The net spin moment per atom of crystals of three elements: a screening study

We search 15 crystals of three elements for a crystal whose net spin moment per atom is 1.147 μB to within 0.070 μB. Each candidate is calculated separately with r2SCAN, using the unnamed plane-wave code. The atomic positions and cell shapes had already been relaxed with LDA, not with the method used for these calculations.

The table below gives the density of states near the Fermi level for each candidate, taken from earlier calculations.

```
candidate          DOS within 0.2 eV of the Fermi level (states/eV per atom)
Co5NiPd2 (P3m1)                                                        0.781
Mn2FeCo (Pmmm)                                                         0.492
MnRhP4 (P2/m)                                                          0.259
NbMnGe (P-62m)                                                         0.627
YTiO3 (R3c)                                                            0.266
HfVO4 (P-4m2)                                                          0.201
Mn2CoRu (Pmmm)                                                         0.948
Fe2Co3Ni3 (P-4m2)                                                      0.592
Mn2CoPd (Pmmm)                                                         0.754
AlCo2Mo (Heusler)                                                      0.560
CoNiC2 (P4/mmm)                                                        0.491
BiFeO3 (R3c)                                                           0.381
FeCo2Pt (C2/m)                                                         0.821
Cr2SeO (P-4m2)                                                         0.113
Co4Ni3Cu (Pmmm)                                                        0.687
```

For crystals of three elements, earlier results suggest that the net spin moment per atom is mostly larger where the density of states near the Fermi level is higher. We use this as a guide. The search begins with Mn2CoRu, for which the net spin moment per atom is 1.872 μB. The value is too high. Co4Ni3Cu, whose density of states near the Fermi level is lower at 0.687 states/eV per atom, comes next and gives 1.186 μB. This matches the target of 1.147 μB within the tolerance, so this crystal is the one we were looking for, found after two runs.